Among 8 crystals of space group P-6m2 that contain phosphorus, one with a maximum atomic spin moment of 0.7 μB, within 0.1 μB, was to be found. Candidates were calculated one at a time with PBEsol in VASP. Earlier calculations have already provided the mean nearest-neighbour distance of every candidate. These values are listed here:

| candidate | mean nearest-neighbour distance (Å) |
|---|---|
| La2CoP2Se | 2.54 |
| TaVBe2P2 | 2.23 |
| MnMo3P4 | 2.37 |
| Cs2TiPCl | 2.99 |
| La2NiP2Se | 2.52 |
| Eu2CuAgP2 | 2.63 |
| Mn2AsP | 2.36 |
| La2FeP2Se | 2.56 |

Among crystals of space group P-6m2 that contain phosphorus, earlier results indicate that the maximum atomic spin moment is mostly larger where the mean nearest-neighbour distance is larger. This served as a guide in the search. The search was started with Mn2AsP, which gave 2.1 μB. The result exceeded the target, and TaVBe2P2, whose mean nearest-neighbour distance was 2.23 Å, was chosen for its smaller mean nearest-neighbour distance. It gave 0.7 μB. This crystal is therefore the one that was looked for, and the search was ended there.